Calculations with r2SCAN in VASP are run on 8 sheets that contain indium, one after the other, until one has an electron affinity of 3.67 eV within 0.03 eV. Relaxation of the structures was done earlier with PBEsol, not with the method used here. The band gap of each candidate is known from earlier calculations:

```
candidate,band gap (eV)
InI,2.32
ScInSb4Se8Br2,1.41
InTe,2.00
Ga2In4TeSe5,1.59
InSb2Se4Br,1.49
In4Se5S,0.72
InSe,2.14
GaIn2Se3,2.21
```

The choice is guided by earlier results for sheets that contain indium. In these, the electron affinity is mostly smaller where the band gap is larger. The first candidate is InI. Its electron affinity comes out at 2.52 eV. The result falls short of the target. We move to Ga2In4TeSe5, with a smaller band gap of 1.59 eV, and get 4.13 eV. The value is above the target, so we pick a larger band gap. InTe has 2.00 eV and gives 3.68 eV. This meets the target. InTe gives 3.68 eV. The search took three runs.